The aim is to determine the pressure for which In7Cu2Ag2Au (P2) attains a lattice parameter a of 5.176 Å, within a tolerance of 0.007 Å. The calculations are carried out in VASP 6.6.1 with PBEsol. Calculations are available only at the following settings: 0, 2, 4 and 6 GPa.

The search begins at 0 GPa, where the result is 5.315 Å. So far the result is too high. It is known that pressure usually shortens the lattice parameters. The search therefore moves to 4 GPa, which yields 5.221 Å. The straight line defined by the last two runs meets the target at approximately 5.9 GPa. The next run is therefore made at 6 GPa, the nearest available setting, giving 5.180 Å. This is close enough to the target of 5.176 Å to satisfy the tolerance. The search therefore ends, having required three runs.